So, for LiAl (Fd-3m), we're looking for the pressure where the lattice parameter a comes out at 6.07 Å, within 0.03 Å. Each run is an RPBE calculation in VASP. Before guessing, remember that the setting can only be 0, 5, 10, 15 and 20 GPa, because those are the runs we are able to do.

Starting with 5 GPa, the result is 6.22 Å. With the value too high, and given that pressure usually shortens the lattice parameters, the next setting to try is 15 GPa. It gives 5.97 Å. A straight line through the last two runs hits the target at about 11.0 GPa. The nearest available setting is 10 GPa, and there we get 6.08 Å. So we are within the tolerance of the target and can stop here.